# Searching crystals that contain scandium for a target density of states near the Fermi level

Which of the 10 crystals that contain scandium has a density of states near the Fermi level of 0.330 states/eV per atom, within 0.030 states/eV per atom? To answer this, candidates were calculated one after another with r2SCAN+D3(BJ) in the unnamed plane-wave code.

Values of volume per atom for each candidate, taken from earlier calculations, are listed below.

```json
[
  {"candidate": "ScAuO2 (P4/mmm)", "volume per atom (Å³)": 14.1},
  {"candidate": "Sc6In2O (Fm-3m)", "volume per atom (Å³)": 19.7},
  {"candidate": "ScB2 (P6/mmm)", "volume per atom (Å³)": 9.9},
  {"candidate": "ScB3N4 (Imm2)", "volume per atom (Å³)": 10.6},
  {"candidate": "ScTaBi2Cl2 (P2/m)", "volume per atom (Å³)": 25.2},
  {"candidate": "ScP2 (P6/mmm)", "volume per atom (Å³)": 16.2},
  {"candidate": "Sc2VN3 (P-3m1)", "volume per atom (Å³)": 10.1},
  {"candidate": "LiSc (P4mm)", "volume per atom (Å³)": 21.5},
  {"candidate": "ScC2 (P6/mmm)", "volume per atom (Å³)": 8.2},
  {"candidate": "ScTaSb2Cl2 (P2/m)", "volume per atom (Å³)": 24.0}
]
```

Earlier data for crystals that contain scandium suggest that the volume per atom and the density of states near the Fermi level vary together: where the volume per atom is larger, the density of states near the Fermi level is mostly higher as well. The choice of candidates followed this pattern.

1. ScTaBi2Cl2 was calculated first, with a density of states near the Fermi level of 0.378 states/eV per atom.
2. Since the value was too high, ScTaSb2Cl2 was calculated next, its volume per atom of 24.0 Å³ being smaller. The result was 0.395 states/eV per atom.
3. The calculation for ScTaSb2Cl2 moved the result in the wrong direction, showing that other factors besides the volume per atom play a part. The search went on. With the result above the target, the search moved to LiSc, whose volume per atom is smaller at 21.5 Å³, and obtained 1.113 states/eV per atom.
4. The result for LiSc moved away from the target, contrary to the rule of thumb, which indicates that the volume per atom is not the only factor. The search was nevertheless continued. To lower the value, a candidate with a smaller volume per atom was selected. ScC2, with 8.2 Å³, gave 0.322 states/eV per atom.

As the value lies within the tolerance, this is the crystal sought, found after four runs.